We want to find the share of Si replaced by Pb at which Si3GeSnC3 (Pmm2) has a lattice parameter a of 3.47 Å, with a tolerance of 0.03 Å. To do this, we run MACE-MPA-0 calculations in MACE 0.3.16 at several settings. Only a fixed set of settings is available for the runs, namely 0, 33.3, 66.7 and 100 %.

The first run, at 100 %, gives 3.78 Å. With the starting setting at one extreme and its result too high, the remaining options all lay in one direction. Following that direction, 66.7 % was run next and gave 3.70 Å. The last step went the right way, but not far enough, so we go further, to 33.3 %. This gives 3.47 Å. This result meets the target within the tolerance, so we stopped the search at this point.

The next table gathers the runs from this section in the sequence in which they were done.

```json
[
  {"share replaced (%)": 100, "a (Å)": 3.78},
  {"share replaced (%)": 66.7, "a (Å)": 3.70},
  {"share replaced (%)": 33.3, "a (Å)": 3.47}
]
```